The question here is at which strain along [001] under uniaxial stress the volume per atom of Sb2SeSI2 (P2_1/m) reaches 30.67 Å³, within 0.02 Å³, and we answer it with PET-MAD-S 1.6+D3(BJ) calculations in UPET. The calculations can only be carried out at -2.4, -1.6, -0.8 and 0 %, so the answer has to come from among these settings.

Starting from 0 %, the result is 31.00 Å³. Our current value is too high. Physics points the way here: stretching a crystal usually gives it more volume. Following that, we moved to −0.8 % and obtained 30.89 Å³.

A straight line through the last two runs reaches the target at about −2.40 %. The nearest available setting is −2.4 %, and it gives 30.68 Å³. This lies within the tolerance of the target, so the search ends here, after three runs.

Here is the full list of runs from this page, kept in the order we ran them.

```json
[
  {"strain (%)": 0, "volume per atom (Å³)": 31.00},
  {"strain (%)": -0.8, "volume per atom (Å³)": 30.89},
  {"strain (%)": -2.4, "volume per atom (Å³)": 30.68}
]
```